At which shear strain between [001] and [100] does BaLaCuBO5 (P4bm) reach a mean nearest-neighbour distance of 1.8469 Å, within 0.0006 Å? We answer that by running PBEsol calculations in VASP. The runs are limited to 0, +1.5, +3 and +4.5 %, with nothing in between.

Our first run is at 0 %, and it comes out at 1.8516 Å. Here the first run already used the outermost setting and landed too high. With only one side left to try, we take +3 %, and the result is 1.8456 Å. The target lies between the results at 0 % and +3 %, so we try +1.5 %, which sits between them. It gives 1.8484 Å. So the search ends without a match. The settings +1.5 % and +3 % sit next to each other and bracket 1.8469 Å, yet both miss the tolerance. The best we have is +3 % with 1.8456 Å, and interpolating linearly puts the target at roughly +2.3 %.